For Sn (diamond), we look for the share of Sn replaced by Al at which the lattice parameter a equals 6.5549 Å within 0.0050 Å. Each run uses rev-vdW-DF2 in VASP. The setting must come from the list 0, 3.12, 6.25 and 12.5 %, as these are the only values at which a run is possible.

We begin at 12.5 % and obtain 6.5120 Å.

An extreme setting starts the search, and its result falls short of the target. This leaves candidates on one side only. Among them, 6.25 % comes next and gives 6.5545 Å. This meets the target 6.5549 Å within the tolerance and ends the search after two runs.